Finding the biaxial strain in the (11-20) plane that gives MoP (WC type) the in-plane stress we want

Our task is to find the biaxial strain in the (11-20) plane at which MoP (WC type) has an in-plane stress of -11.5 GPa, within 1.0 GPa. We shall do this by running HSE06 calculations in the unnamed code. We are limited to a fixed set of settings here, namely -2, -1, +1 and +2 %, so no other values can be chosen.

We begin at +1 %, which gives 5.3 GPa.

At the moment the value is too high. It helps to recall that more stretching needs more tensile stress. Following this, we choose -1 %, and the result is -5.5 GPa.

Fitting a straight line to the last two runs puts the target at about -2.1 %. Running at the nearest available setting, -2 %, we obtain -11.1 GPa.

The result is close enough to the target value of -11.5 GPa, so no further runs are needed.